In this exercise we ask at which biaxial strain in the (010) plane the volume per atom of Ga3Sb2P (Imm2) reaches 24.792 Å³, within 0.080 Å³. We answer the question with PBEsol calculations in VASP. You are limited to the settings -3.6, -2.4, -1.2 and 0 %, and no runs can be made at values in between.

As a starting point we take 0 %, and the result is 25.405 Å³.
Since the value is too high and stretching a crystal usually gives it more volume, there is no need to test settings on the other side. The next run, at -1.2 %, produces 24.974 Å³.
Since the last step helped but fell short, we take a further step to -2.4 %. The result is 24.563 Å³.
Although the target of 24.792 Å³ lies between the results for -2.4 % and -1.2 %, which are neighbours among the available settings, neither result is close enough to count. The best we can report is -1.2 %, giving 24.974 Å³. Interpolating linearly between the two results suggests that the target would be reached at about -1.7 %.